# Matching a required mean nearest-neighbour distance within a set of crystals that contain titanium

Which of 9 crystals that contain titanium reaches a mean nearest-neighbour distance of 2.7224 Å within 0.0200 Å? I address this with r2SCAN calculations in VASP 6.6.1, one candidate after another. Below, the candidates are listed with their mean atomic mass, which is already known.

| candidate | structure | mean atomic mass (u) |
|---|---|---|
| TiO2 | Pnma | 26.6 |
| TiS | P4/nmm | 40.0 |
| ZrTi2NbN4 | P4/mmm | 42.0 |
| Zr2TiPtSi4 | Pm | 67.2 |
| TiPd | CsCl type | 77.1 |
| TiGe3O8 | C2/m | 32.8 |
| TiV2RuO6 | R3 | 34.7 |
| Ti6CN5 | P2/m | 30.8 |
| ZrTi5N6 | C2/m | 34.6 |

In earlier results for crystals that contain titanium, candidates with a higher mean atomic mass mostly showed a larger mean nearest-neighbour distance. I choose the next candidate accordingly.

I begin with TiO2 and find a mean nearest-neighbour distance of 1.8297 Å.

Since the value is too low, the next candidate should have a higher mean atomic mass. I take TiPd (77.1 u), which yields 2.7342 Å.

I therefore take this crystal as the one I was looking for, since its result meets the target within the tolerance. In total I made two runs.